Out of 9 crystals with the Heusler structure, which one comes to a longitudinal speed of sound of 2.878 km/s, within 0.100 km/s? We check the candidates one after another with MACE-MPA-0 in MACE. Previous calculations provide a starting point: the volume per atom of each candidate, shown here.

```
candidate  volume per atom (Å³)
CsNa2Sb                   32.98
LuMgHg2                   22.34
LiMg2Hg                   19.45
Ta2CoW                    15.69
CsNa2Bi                   35.42
Fe2CoRh                   12.74
Sc2AgAu                   20.06
Al2CoPt                   13.12
TiAlNi2                   12.71
```

The choice is guided by a pattern seen earlier in crystals with the Heusler structure. Those whose volume per atom is larger mostly have a lower longitudinal speed of sound. The search begins with TiAlNi2, giving 6.042 km/s. The value lies above the target. A crystal with a larger volume per atom should help, so CsNa2Sb (32.98 Å³) is next, giving 2.474 km/s. That falls short of the target, which points to a smaller volume per atom. The choice is LuMgHg2, with a volume per atom of 22.34 Å³, and it comes out at 2.864 km/s. This crystal fits the target of 2.878 km/s, and the search ends here.